We want to find, among 10 crystals of space group R3m that contain tungsten, one with a maximum zone-centre phonon frequency without LO shift of 250 cm⁻¹, give or take 20 cm⁻¹. I calculate the maximum zone-centre phonon frequency without LO shift with PET-OMat-S in UPET 0.3.1 for one candidate after the other.

Earlier calculations give the mean nearest-neighbour distance for every candidate, as follows:

```
candidate,mean nearest-neighbour distance (Å)
V2Ir9W,2.680
HfWSiC,2.299
Ta3WMo3,2.748
AlCo8W3,2.456
TaWMoC2,2.149
TiWMoC2,2.116
TaAlW5Mo,2.723
ZrWMoC2,2.167
HfWMoC2,2.162
WSi4C5,1.908
```

The choice was guided by earlier results for crystals of space group R3m that contain tungsten, where those with a larger mean nearest-neighbour distance mostly had a lower maximum zone-centre phonon frequency without LO shift.

1. The first candidate was TaAlW5Mo, with a maximum zone-centre phonon frequency without LO shift of 304 cm⁻¹.
2. The result lies above the target. The next candidate was Ta3WMo3, with a larger mean nearest-neighbour distance of 2.748 Å, and it gave 234 cm⁻¹.

That matches the target of 250 cm⁻¹ within the tolerance, so this is the crystal I was looking for. It took two runs to find it.